## Screening crystals that contain antimony for a target minimum direct gap

This memo covers a search through 9 crystals that contain antimony for a minimum direct gap of 1.63 eV, with a tolerance of 0.04 eV. I run PBEsol calculations in the unnamed code on one candidate at a time. I collected the formation energy of the candidates from earlier calculations in the following table.

| candidate | structure | formation energy (eV/atom) |
|---|---|---|
| Ga6SbAsP4 | C222 | -0.3097 |
| LiYRhSb | F-43m | -0.8712 |
| Ag2BiSbO4 | C2 | -0.7785 |
| Cs2BiSbO4 | C2 | -1.4555 |
| LiScRhSb | F-43m | -0.8920 |
| LiLuRhSb | F-43m | -0.8432 |
| Al6SbAsP4 | C222 | -0.4447 |
| Na2BiSbO4 | C2 | -1.4600 |
| AlGaInSb3 | Cm | -0.0977 |

Earlier results for crystals that contain antimony show that those with a higher formation energy mostly have a smaller minimum direct gap. This relation guides the choice among the candidates.

1. The first calculation, for LiYRhSb, gives a minimum direct gap of 1.17 eV.
2. The value lies below the target, which points to a lower formation energy. The next candidate is Cs2BiSbO4, with -1.4555 eV/atom, and it yields 2.27 eV.
3. That is too high, so the next candidate should have a higher formation energy. I chose LiScRhSb, whose formation energy is -0.8920 eV/atom. It gives 1.29 eV.

Search status: ended without a candidate. The guiding rule, applied to the results so far, places the wanted formation energy between -1.4555 eV/atom and -0.8920 eV/atom. None of the candidates I have not yet tried lies in that window. For reference, the closest value I obtained was 1.29 eV, for LiScRhSb.